The question is at which biaxial strain in the (001) plane the strain normal to the plane of Co4NiSi10 (Immm) reaches 0.706 %, within 0.100 %. Calculations with MACE-MPA-0 in MACE 0.3.16 answer it. The set of accessible settings is limited to -1.6, -0.8, +0.8 and +1.6 %.

A first run at +0.8 % gives -0.673 %. Status: the value is too low. Known relation: a crystal that is stretched in a plane usually gets thinner across it. Next setting: -0.8 %. Result: 0.659 %. The target of 0.706 % is met within the tolerance. The search stops here.